For PrClO (P4/nmm), I searched for the biaxial strain in the (001) plane that sets its strain normal to the plane to -1.736 %, within 0.300 %, using LDA in VASP 6.6.1. Only the following settings could be computed: -3, -1.5, +1.5 and +3 %.

I started at -1.5 % and got 1.660 %. So far the value was too high. It is well established that a crystal that is stretched in a plane usually gets thinner across it, so the next setting to try was +3 %, and it gave -3.180 %.

The linear estimate from the last two runs is about +1.7 %. The nearest setting I can use is +1.5 %, which gives -1.619 %. That result lies within the tolerance, so three runs were all it took.